**Screening films that contain niobium for a given density of states near the Fermi level**

The question is which of 12 films that contain niobium reaches a density of states near the Fermi level of 0.51 states/eV per atom, with a tolerance of 0.03 states/eV per atom. PBE calculations in VASP 6.6.1 test one candidate at a time.

From earlier calculations, the mean nearest-neighbour distance of every candidate is already known.

| candidate | crystal structure | film | mean nearest-neighbour distance (Å) |
|---|---|---|---|
| NbZn3(111) | Cu3Au type | 6.8 Å | 2.719 |
| NbMo2(0001) | CdI2 type | 5.6 Å | 2.547 |
| TaNbW3(110) | I4mm | 9.1 Å | 2.711 |
| Nb2Rh3Ir3(111) | – | 9 Å, Rh at the surface | 2.638 |
| HfNbC2(010) | Pmmn | 4.6 Å | 2.189 |
| NbSiAs(100) | P4/nmm | 10.5 Å | 2.587 |
| Ti2NbCu3(11-20) | – | 8 Å, Nb at the surface | 2.521 |
| Ti2NbN3(010) | Immm | 6.5 Å | 2.075 |
| Ta2NbC3(001) | Immm | 19.0 Å | 2.201 |
| HfNbN2(11-20) | P-6m2 | 6.1 Å | 2.099 |
| ScNb(11-20) | WC type | 4.6 Å | 2.788 |
| Nb2CS(010) | Imm2 | 9.5 Å | 2.278 |

For films that contain niobium, earlier results show that the density of states near the Fermi level is mostly higher when the mean nearest-neighbour distance is larger, so the next candidate is chosen with that in mind.

The first calculation, for Ti2NbN3(010), gives 0.41 states/eV per atom. The result is too low. Next is HfNbN2(11-20), whose mean nearest-neighbour distance is larger at 2.099 Å, and it gives 0.49 states/eV per atom. This crystal meets the target within the tolerance, which ends the search.